At what biaxial strain in the (0001) plane does the density of SnSeS (P-3m1) reach 5.12 g/cm³, to within 0.01 g/cm³? We answer this with calculations using PET-MAD-S 1.6+D3(BJ) in UPET. Only the settings 0, +0.5, +1 and +1.5 % can be computed. Intermediate values are not available.

At 0 % the calculation gives 5.21 g/cm³. It is known that stretching a crystal usually lowers its density. With the present result too high, that points us towards +0.5 %, and the calculation there gives 5.17 g/cm³.

Drawing a straight line through the two most recent results, we expect the target near +1.12 %. We therefore run at +1 %, the closest setting to hand, and obtain 5.15 g/cm³. The straight line through the last pair of points crosses the target at about +1.75 %, so the next run is at +1.5 %, the nearest setting. It yields 5.12 g/cm³. The value is now close enough to 5.12 g/cm³, and no further runs are needed.